At which biaxial strain in the (001) plane does the in-plane stress of AlGaO3 (Pmn2_1) come to 0.69 GPa, within 0.10 GPa? We answer this with PBE runs in SIESTA. We can run the calculations only at -1, -0.5, +0.5 and +1 %.

We start at -1 % and get -1.49 GPa.

We know that more stretching needs more tensile stress. With the value too low, the next setting is +0.5 %, and it returns 0.63 GPa.

The value is close enough to 0.69 GPa, so the search closes after two runs.